**Finding the biaxial strain in the (001) plane that gives Ag5I2Cl3 (Immm) the wanted volume per atom**

We look for the biaxial strain in the (001) plane that gives Ag5I2Cl3 (Immm) a volume per atom of 22.85 Å³, within 0.02 Å³. Each run is a PBEsol calculation in VASP 6.6.1. Only the settings 0, +1, +2 and +3 % can be used for the runs.

Run 1 is at +1 %. We get 23.01 Å³.

With 0 % we get 22.86 Å³. We chose this setting because the last value was too high and stretching a crystal usually gives it more volume.

This lies within the tolerance. The search took two runs.